Target ionisation energy among films with (110) faces that contain oxygen

The aim was to find which of 11 films with (110) faces that contain oxygen had an ionisation energy of 4.85 eV, within 0.10 eV. The ionisation energy was calculated for one candidate at a time with PBEsol in VASP 6.6.1. For each candidate the band gap was known from earlier calculations, as listed in the following table.

| candidate | crystal structure | film | band gap (eV) |
|---|---|---|---|
| HfO2(110) | I4_1/amd | 8.4 Å | 3.9 |
| Mg2ZnBeO4(110) | – | 8 Å, Be at the surface | 2.6 |
| Zn2CdO3(110) | I4/mmm | 6.7 Å | 0.3 |
| MgO(110) | rock salt | 4.5 Å | 1.3 |
| Ba2YTaO6(110) | Fm-3m | 11.9 Å | 2.5 |
| Cd5S3O2(110) | – | 10 Å, O at the surface | 0.7 |
| TaBO4(110) | I4_1/amd | 8.8 Å | 3.3 |
| GaAgO2(110) | I-42d | 5.4 Å | 0.9 |
| SiO2(110) | C222_1 | 4.3 Å | 5.5 |
| LiInO2(110) | I4_1/amd | 6.1 Å | 1.7 |
| Ca3CdO4(110) | P4/mmm | 7.1 Å | 1.9 |

For films with (110) faces that contain oxygen, a larger band gap had mostly gone with a higher ionisation energy in earlier results, and this was used to decide which candidate to try.

The first candidate was SiO2(110), with an ionisation energy of 8.37 eV. This was too high, so a crystal with a smaller band gap came next: MgO(110), whose band gap was 1.3 eV. It gave 4.47 eV. By a straight line through the last two points, the target lay at a band gap of about 1.7 eV. Among the remaining candidates LiInO2(110) was nearest (1.7 eV) and gave 5.56 eV. Across three runs, the best result was 4.47 eV, obtained for MgO(110). The results and the rule guiding the search indicated that the wanted crystal should have a band gap between 1.3 eV and 1.7 eV. Since no untried candidate lay in that range, the search was ended there.